**Selecting one of the crystals that contain nitrogen by its density**

Our task is to find, among 10 crystals that contain nitrogen, a crystal whose density equals 8.64 g/cm³ within 0.20 g/cm³. Calculations with PET-OMat-S in UPET 0.3.1 are carried out for one candidate at a time.

Each candidate's mean atomic mass is known already, and the table below lists it.

```
candidate,structure,mean atomic mass (u)
AlGa3P3N,Pmm2,42.88
ZrZnAl2N4,Pm,33.32
ZrHfTiCN2,Amm2,59.60
Si3Ge3N8,P-6,29.59
SrMnNO2,P4/mmm,37.71
ScAlIn2N4,Pmmm,44.70
Hf3Ti2CN4,R3m,69.92
Al2Ga2SbN3,P3m1,44.65
Zr2HfTiN4,P4/mmm,58.10
ZrZn4Si2GeN8,P1,37.10
```

Since earlier results for crystals that contain nitrogen show that a higher mean atomic mass mostly accompanies a higher density, we let the mean atomic mass guide the choice.

1. Starting with ZrZnAl2N4, we obtain 4.51 g/cm³.
2. Too low a value calls for a higher mean atomic mass. The next candidate is Zr2HfTiN4, at 58.10 u, and it yields 8.40 g/cm³.
3. From a linear estimate based on the last two results, the target should lie at a mean atomic mass of about 59.63 u. The nearest candidate left is ZrHfTiCN2 (59.60 u), which gives 8.61 g/cm³.

The value is within the tolerance of the target, and this crystal is the one sought.